A search among crystals of three elements for a given minimum direct gap

To identify which of 11 crystals of three elements has a minimum direct gap of 4.281 eV, within 0.100 eV, candidates are calculated singly with rSCAN in VASP 6.6.1.

Values of formation energy for all candidates are available from previous calculations:

| candidate | structure | formation energy (eV/atom) |
|---|---|---|
| AlInO3 | C2/m | -2.50 |
| Ba4SrO5 | I4/m | -2.83 |
| Zr3Si5C8 | P-4 | -0.14 |
| Ba2AsCl | R-3m | -1.98 |
| LaLuO3 | P3m1 | -3.83 |
| Sn4PbTe5 | I4/mmm | -0.31 |
| TiSiC2 | P-4m2 | -0.18 |
| ZnCd4Se5 | I-4m2 | -0.75 |
| ZrSiC2 | R3m | -0.10 |
| NaTaN2 | R-3m | -1.15 |
| BaTiO3 | cubic perovskite | -3.42 |

Earlier results for crystals of three elements show that a higher formation energy mostly comes with a smaller minimum direct gap. This trend guides the choice of candidates. The calculation for Ba2AsCl, chosen first, gives a minimum direct gap of 1.362 eV. Since the value falls short of the target, a crystal with a lower formation energy is chosen next. This is LaLuO3, at -3.83 eV/atom, which gives 4.934 eV. The linear estimate from the last two results is a formation energy of about -3.49 eV/atom. BaTiO3, with -3.42 eV/atom, is the nearest remaining candidate. Its result is 2.273 eV. Outcome of the screening: no match. Expected range of formation energy, from the results and the search rule: -3.83 eV/atom to -3.42 eV/atom. Untried candidates in that range: none. Closest computed value: 4.934 eV, for LaLuO3.